I looked for a crystal among 8 crystals of space group P3m1 that contain tellurium with a band gap of 0.596 eV, within 0.020 eV, calculating the band gap for one candidate at a time with HSE06@PBE in GPAW. All calculations used structures that had previously been relaxed with PBE+D3(BJ). The table below gives the known mean atomic mass for every candidate.

| candidate | mean atomic mass (u) |
|---|---|
| Ga7InTe8 | 101.5 |
| Mo2TeSe2S | 84.9 |
| In8Te2Se5S | 100.0 |
| Al4In4Te2Se3S3 | 72.2 |
| WMoTe2S2 | 99.9 |
| W2Mo2TeSe7 | 103.3 |
| GaIn3Te4 | 115.6 |
| MoSnTeO8 | 42.8 |

Earlier results for crystals of space group P3m1 that contain tellurium show that those with a higher mean atomic mass mostly have a smaller band gap. I used this to guide the choice of the next candidate.

For the first candidate, MoSnTeO8, the calculation gives 3.208 eV. The value is above the target. Moving to a higher mean atomic mass, I calculated W2Mo2TeSe7, whose mean atomic mass is 103.3 u, and found 1.038 eV. The last two results, joined by a straight line, point to a mean atomic mass of about 115.6 u. Among those left, GaIn3Te4 is closest, at 115.6 u. It yields 0.596 eV. This crystal is therefore the one I was looking for.